The target is an elastic constant C11 of 336.85 GPa, within 7.00 GPa, among 13 crystals that contain cobalt. Each candidate is calculated in turn with PBEsol, using the unnamed plane-wave code. The table lists the volume per atom for each candidate, known from earlier calculations.

| candidate | volume per atom (Å³) |
|---|---|
| Al2GaCo3 (P4/mmm) | 11.31 |
| CoCu (WC type) | 10.90 |
| Al4Co2AgRu (I4/mmm) | 12.77 |
| CoMoSi4 (P4/mmm) | 12.46 |
| TiCo6Mo (P-6m2) | 11.02 |
| Al6Co3PtRu2 (P4/mmm) | 12.46 |
| FeCo4Ni4 (I4/mmm) | 10.48 |
| ZrCo2 (cubic Laves) | 13.12 |
| TiAl5Co (P4/mmm) | 14.98 |
| FeCoRuSi (F-43m) | 11.64 |
| Co4N (Pm-3m) | 9.89 |
| TaCo3 (Cu3Au type) | 11.56 |
| Co2AgW (P4/mmm) | 12.81 |

In earlier results for crystals that contain cobalt, crystals whose volume per atom is larger mostly had a lower elastic constant C11. The search follows this rule within the family.

TiAl5Co comes first. Its elastic constant C11 is 240.54 GPa.

Since the result falls short of the target, ZrCo2 follows, its volume per atom being smaller at 13.12 Å³. The result is 315.83 GPa.

The value is below the target. A candidate with a smaller volume per atom, Al4Co2AgRu at 12.77 Å³, gives 301.85 GPa.

With Al4Co2AgRu, the result moves the wrong way, which shows that volume per atom alone does not decide the outcome. With the result too low, CoMoSi4 is chosen for its smaller volume per atom of 12.46 Å³. It returns 340.00 GPa.

This crystal matches the target of 336.85 GPa and is the one that was looked for. The search ends after four runs.